### Density of LaMgScO4 (I4mm) as a function of pressure

Target: a density of 5.484 g/cm³ ± 0.010 g/cm³ for LaMgScO4 (I4mm). Parameter varied: pressure. Method: PBEsol, VASP 6.6.1. Calculations can be carried out at the following settings only: 0, 2, 4 and 8 GPa.

An initial run at 2 GPa returns 5.407 g/cm³. The current result is too low. It is known that pressure raises the density, so the search moves to 8 GPa, where the value is 5.612 g/cm³. The last two runs, joined by a straight line, place the target at about 4.3 GPa. At 4 GPa, the nearest setting available, the result is 5.479 g/cm³. With this result inside the tolerance, the search is concluded.

The runs described above are listed below in the order in which they were carried out.

| pressure (GPa) | density (g/cm³) |
|---|---|
| 2 | 5.407 |
| 8 | 5.612 |
| 4 | 5.479 |